The aim was to find the pressure that brings the lattice parameter a of NaCNO (R3m) to 3.489 Å, within 0.020 Å. I calculated it with PBEsol in Quantum ESPRESSO. My runs can be set up at 0, 2.5, 5 and 7.5 GPa and nowhere else.

My first run was at 0 GPa, and the result is 3.620 Å. The current value is too high. From physics, pressure usually shortens the lattice parameters. The next setting is therefore 5 GPa, and there the value is 3.370 Å. Drawing a straight line through the last two points puts the target at about 2.6 GPa. At 2.5 GPa, the closest available setting, the result is 3.475 Å. With this result the search is finished, after three runs in total.